The task is to find, among 9 crystals of 5 elements, one whose mean nearest-neighbour distance is 2.1389 Å within 0.0200 Å. Calculations use PBE+D3(BJ) in the unnamed code, one crystal at a time.

The candidates and their known mean atomic masses:

```
candidate      structure  mean atomic mass (u)
Ga3InTeSeS2         P3m1                    74
Sr2CaCu2Sb2O8     I4/mmm                    48
Cd2Bi2BrClO4          Pm                    82
Sr2CaCu2Bi2O8     I4/mmm                    59
Sr2CaCu2As2O8     I4/mmm                    41
Hf3Sn3TeSe5S6       P31m                    89
TaMo2SnSe6S2       P-6m2                    86
Sr2CaZn2Sb2O8     I4/mmm                    48
Al2GaTl3TeSe5         Cm                   105
```

Guide for crystals of 5 elements, from earlier results: a higher mean atomic mass mostly comes with a larger mean nearest-neighbour distance. First: TaMo2SnSe6S2, with a mean nearest-neighbour distance of 2.5746 Å. Too high, so next is Sr2CaCu2Sb2O8, with its lower mean atomic mass (48 u). It comes out at 2.1167 Å. The result falls short, so the search moves to a higher mean atomic mass: Sr2CaCu2Bi2O8 (59 u) yields 2.1542 Å. The match to 2.1389 Å identifies this crystal as the one sought. Three runs were made in all.